### Hf5Se8S2 (P-3m1): reaching a target volume per atom by varying the biaxial strain in the (0001) plane

We vary the biaxial strain in the (0001) plane for Hf5Se8S2 (P-3m1). The goal is a volume per atom of 24.269 Å³, within 0.080 Å³. The calculations use PBE+D3(BJ) in VASP 6.6.1. The runs are limited to -1.5, 0, +1.5 and +3 %.

We start at 0 %. The result is 23.688 Å³.

The last result was too low. The next step follows from the fact that stretching a crystal usually gives it more volume. We therefore try +1.5 %. The run gives 24.254 Å³.

The value lies within the tolerance. We stop after two runs.